Tuning the lattice parameter a of InO (I4/mmm) by share of In replaced by Al

We want to find the share of In replaced by Al at which InO (I4/mmm) has a lattice parameter a of 3.52 Å, within 0.02 Å. The runs are done with B3PW91, using VASP. It is worth stating the constraint explicitly: the only settings available for runs are 0, 25, 50, 75 and 100 %.

We begin at 75 % and obtain 3.59 Å. That is too high, and from one run we cannot tell which way to go. So we try 50 % as well, which gives 3.64 Å.

The last step went the wrong way, so we try 100 %, on the other side. This gives 3.51 Å. This result is within the tolerance, so the search is finished. An interpolation between the runs places exactly 3.52 Å at roughly 96.9 %.